At what strain along [110] under uniaxial stress does the uniaxial stress of GaInCu2S4 (I-4) come to 1.28 GPa, within 0.10 GPa? This is answered by calculations with PBEsol, carried out in the unnamed plane-wave code. The data set contains runs for -1.5, -0.75, +0.75 and +1.5 %, and for no other settings.

Starting at +0.75 %, the calculation gives 0.65 GPa. The current value is too low, and more stretching needs more tensile stress. The search therefore moves to +1.5 %, which gives 1.29 GPa. This meets the target of 1.28 GPa within the tolerance. The search took two runs in total.